Finding the biaxial strain in the (0001) plane that gives CoCu (P3m1) a target strain normal to the plane

The target is a strain normal to the plane of -0.5 % (within 0.1 %) for CoCu (P3m1). Calculations with MACE-MPA-0 in MACE 0.3.16 locate the required biaxial strain in the (0001) plane. Runs are available at -1.5, -0.75, +0.75 and +1.5 % and at no intermediate values.

The first run, at -1.5 %, gives 0.8 %. Because a crystal that is stretched in a plane usually gets thinner across it, a result that is too high points to -0.75 % as the next setting. This run gives 0.4 %. Following a straight line through the latest pair of runs points to roughly +0.94 %. The calculation at +0.75 % returns -0.4 %. Since this matches the target of -0.5 % within the tolerance, no further runs are needed.